The task is to find a crystal with a volume per atom of 10.652 Å³ among 12 crystals of two elements. A result within 0.700 Å³ counts. We run PET-OMat-S+D3(BJ) in UPET 0.3.1, one candidate at a time.

The mean atomic mass needs no new calculation. Here are the known values for all candidates.

\begin{tabular}{lrr}
\hline
candidate & structure & mean atomic mass (u) \\
\hline
Co3O4 & Fd-3m & 34 \\
SiS2 & P2\_1/c & 31 \\
CaF2 & fluorite & 26 \\
In2Se3 & Cmc2\_1 & 93 \\
SnO2 & rutile & 50 \\
MgTe & rock salt & 76 \\
SiC & P6\_3mc & 20 \\
Na2S & antifluorite & 26 \\
H2S & P4\_2nm & 11 \\
BP & R-3m & 21 \\
Bi2Se3 & Pnma & 131 \\
ZnS & R3m & 49 \\
\hline
\end{tabular}

We can use a trend seen in crystals of two elements. Those with a higher mean atomic mass mostly have a larger volume per atom.

We start with ZnS. The result is 19.467 Å³.

Since the value exceeds the target, the next candidate should have a lower mean atomic mass. This is SiC, at 20 u, which yields 10.271 Å³.

That does it. SiC gives 10.271 Å³ and meets the target of 10.652 Å³, after two runs.